The task is to pick from 11 crystals of four elements the one whose formation energy is -2.51 eV/atom, to within 0.10 eV/atom. Each candidate in turn is calculated with PBE, using VASP. Earlier calculations give the mean nearest-neighbour distance of each candidate:

| candidate | mean nearest-neighbour distance (Å) |
|---|---|
| LaNi2SiPb (I4mm) | 2.536 |
| SrZrZn4Si4 (P4mm) | 2.579 |
| Mn5NiGeSn (Amm2) | 2.506 |
| GaIn2BP4 (P-4m2) | 2.326 |
| Sr2ZrSnO6 (I4/m) | 2.195 |
| HfSi2GeO8 (Pm) | 1.853 |
| CaZnCdTe3 (P3m1) | 2.806 |
| TiBeCdPb2 (P4/nmm) | 2.708 |
| Co2RuMo3Si3 (P3m1) | 2.414 |
| ZrHf2Pb3O9 (Pm) | 2.124 |
| Ga2Cd3GeO8 (Cm) | 2.002 |

In crystals of four elements, a larger mean nearest-neighbour distance tends to come with a higher formation energy. Earlier results show this, and it steers the next pick.

1. First comes TiBeCdPb2, with a result of 0.36 eV/atom.
2. The result exceeds the target, so a smaller mean nearest-neighbour distance is needed. Ga2Cd3GeO8 has 2.002 Å and gives -1.37 eV/atom.
3. We need to come down, so we choose HfSi2GeO8, whose mean nearest-neighbour distance is smaller, at 1.853 Å. This gives -2.48 eV/atom.

This crystal fits. No further candidate is needed.